A band gap of 0.51 eV, within 0.07 eV, is the target of this search among 11 crystals of space group Cm. For each candidate, the band gap is obtained from a separate PBE calculation in GPAW. These calculations were performed on structures that had already been relaxed at the PBEsol level. The mean atomic mass of each candidate is already known and is listed in the following table.

<table>
<tr><th>candidate</th><th>mean atomic mass (u)</th></tr>
<tr><td>Al3Ga2InP6</td><td>43</td></tr>
<tr><td>Nb4AsP3</td><td>67</td></tr>
<tr><td>Sc3AlGa2N6</td><td>32</td></tr>
<tr><td>CdH2O2</td><td>29</td></tr>
<tr><td>In2AsN</td><td>80</td></tr>
<tr><td>Sn2TeS</td><td>99</td></tr>
<tr><td>Zr2SiGe3</td><td>71</td></tr>
<tr><td>Ga2AsN</td><td>57</td></tr>
<tr><td>Si3Ge2Sn</td><td>58</td></tr>
<tr><td>AlGa2In3N6</td><td>50</td></tr>
<tr><td>SiSnPbC</td><td>92</td></tr>
</table>

In earlier results for crystals of space group Cm, the band gap is mostly smaller when the mean atomic mass is higher. The selection of candidates is based on this.

The first candidate is CdH2O2, for which a band gap of 1.69 eV is obtained.

A higher mean atomic mass is sought in the next candidate because the last result lies above the target. This leads to Si3Ge2Sn, with 58 u, which gives 0.22 eV.

Drawing a straight line through the last two points, the target should sit near a mean atomic mass of 52 u. AlGa2In3N6 is nearest among those left, with 50 u, and comes out at 0.73 eV.

From the last two results, a linear estimate points to a mean atomic mass of roughly 53 u. Among those left, Ga2AsN is closest with 57 u. It returns 0.50 eV.

With this result inside the tolerance, the crystal is identified as the one sought, after four runs.